Control of density in IrRe3 (I4/mmm) by biaxial strain in the (001) plane

We seek the biaxial strain in the (001) plane for which the calculated density of IrRe3 (I4/mmm) equals 20.849 g/cm³ within 0.050 g/cm³. All runs use PBE in SIESTA. The admissible settings are -2, -1, 0, +1 and +2 %, and no values between them are computed.

The search starts at 0 %. The result there is 21.114 g/cm³.
Result so far: too high. Physical basis for the next step: stretching a crystal usually lowers its density. Next setting: +2 %, giving 20.672 g/cm³.
A linear estimate gives about +1.2 %. The next run uses the nearest available setting, +1 %, and yields 20.883 g/cm³.
Since this value is within the tolerance, no further run is needed. In total, the search took three runs.